Among 10 crystals of space group Imm2, we looked for one with a longitudinal speed of sound of 6.65 km/s, within 0.10 km/s. The longitudinal speed of sound was calculated with PET-OMat-S in UPET, candidate by candidate. The mean atomic mass was already known for every candidate. It is listed below.

```
candidate      mean atomic mass (u)
AlGa2In5As2N6                 60.90
Al5Ga2InAs2N6                 38.94
In3Sb2P                      103.16
Ga3Sb2P                       80.61
Al3Sb2P                       59.24
Ti3MoN2                       44.59
Ga2InSb2As                    95.45
Eu2MnCrSb4                   112.24
Ta2W2CN3                      97.95
Ta2W2Si7Ge                    83.23
```

Earlier results for crystals of space group Imm2 showed a pattern. Those with a higher mean atomic mass mostly had a lower longitudinal speed of sound. This guided the choice. The search began with Ta2W2Si7Ge, which gave 6.26 km/s. The result was below the target. We chose Ga3Sb2P, whose mean atomic mass was lower at 80.61 u. It gave 4.36 km/s. Ga3Sb2P moved the result away from the target, contrary to the rule. Other things besides mean atomic mass mattered. The search went on. Since the result is too low, a lower mean atomic mass is required. The candidate Al5Ga2InAs2N6 (38.94 u) gives 6.58 km/s. This was the crystal we were looking for. The search stopped.